**Finding the strain along [001] under uniaxial stress that gives LiGaO2 (P4/mmm) a target maximum zone-centre phonon frequency without LO shift**

This search aims to find the strain along [001] under uniaxial stress at which LiGaO2 (P4/mmm) attains a maximum zone-centre phonon frequency without LO shift of 699.98 cm⁻¹, to within 7.00 cm⁻¹, using PBE calculations in VASP. Runs were possible at -3, -2, -1 and 0 % and at no other settings, which limits the question to these points.

Starting at 0 %, the calculation returns 649.53 cm⁻¹.

With the first run at a limit of the range and its value too low, the search could move in one direction only. It turned next to −1 %, and the result was 681.98 cm⁻¹.

Following a linear estimate of about −1.6 % from the last two runs, we take the closest available setting, −2 %, which gives 716.49 cm⁻¹.

No setting reached the target. The neighbouring settings −2 % and −1 % bracket 699.98 cm⁻¹, but neither result falls within the tolerance. The closer of the two is −2 %, at 716.49 cm⁻¹, and a straight line between the two results reaches the target at about −1.5 %.